We have 12 crystals that contain indium to choose from. We want one with a band gap of 1.0 eV, give or take 0.1 eV. Each candidate is calculated in turn with mBJ in VASP 6.6.1. Before these calculations, the structures had been relaxed with PBE. We do not need to calculate the mean atomic mass. It is known for all candidates:

```
candidate          mean atomic mass (u)
GaIn5P6 (P31m)                     69.1
GaInP2 (R3m)                       61.6
ScInO3 (P6_3/mmc)                  41.6
GaInO2 (P6_3/mmc)                  54.1
GaIn5Sb2As3P (Cm)                  95.3
In4AsP3 (Amm2)                     78.4
Sc4GaInN6 (Pmmm)                   37.4
GaIn3Te4 (I422)                   115.6
Ga2InP3 (Cmc2_1)                   57.9
ScIn3O6 (R3)                       48.5
AlInSe3 (R-3c)                     75.7
AlGa2InAs4 (Cm)                    72.6
```

Earlier results for crystals that contain indium link the two properties the opposite way: a higher mean atomic mass mostly comes with a smaller band gap. This holds for crystals that contain indium, and we use it to guide the choice.

We begin with GaInP2 and get 1.5 eV.

The result is too high. We move to a higher mean atomic mass and take GaIn5P6 (69.1 u). It gives 1.6 eV.

The rule of thumb fails for GaIn5P6. Its result is further from the target. Other things matter besides the mean atomic mass. We go on. We are above the target. So we look for a higher mean atomic mass. In4AsP3, at 78.4 u, gives 1.0 eV.

It meets the target within the tolerance. We have found our crystal.